The question here is which share of As replaced by P brings the maximum zone-centre vibration frequency of InAs (zinc blende) to 271.66 cm⁻¹, within 5.00 cm⁻¹. We answer it with SevenNet-0 calculations in SevenNet 0.13.0. The choice is limited to the settings that can actually be calculated, namely 0, 25, 50, 75 and 100 %.

A first calculation at 50 % yields 286.39 cm⁻¹.
The value is above the target, and it is not yet clear which way the setting should change. At 100 % the result is 301.50 cm⁻¹.
The last two runs, joined by a straight line, reach the target at roughly 1 %. So the next run is at 0 %, the nearest setting available, giving 187.83 cm⁻¹.
The target sits between what 0 % and 50 % gave, so the next run goes in between, at 25 %, and yields 273.24 cm⁻¹.
That is within the tolerance, so the search ends here after four runs.
Between the runs, an interpolation puts the exact value of 271.66 cm⁻¹ at about 24.5 %.